The aim is to determine at which pressure the lattice parameter a of ScTaO4 (P-4m2) reaches 3.471 Å, within 0.001 Å. This is addressed with calculations at the PBEsol level in GPAW. Calculations are available only at 0, 1.5, 3 and 4.5 GPa.

The first run, at 0 GPa, gives 3.484 Å. The value obtained so far is too high. Since pressure usually shortens the lattice parameters, the next setting is 1.5 GPa, which gives 3.477 Å.

A linear estimate from the last two runs places the target at about 2.8 GPa. The run is made at 3 GPa, the nearest available setting, and gives 3.471 Å. This lies within the tolerance, and no further runs are required.

For reference, all runs are collected in the table below in chronological order.

| pressure (GPa) | a (Å) |
|---|---|
| 0 | 3.484 |
| 1.5 | 3.477 |
| 3 | 3.471 |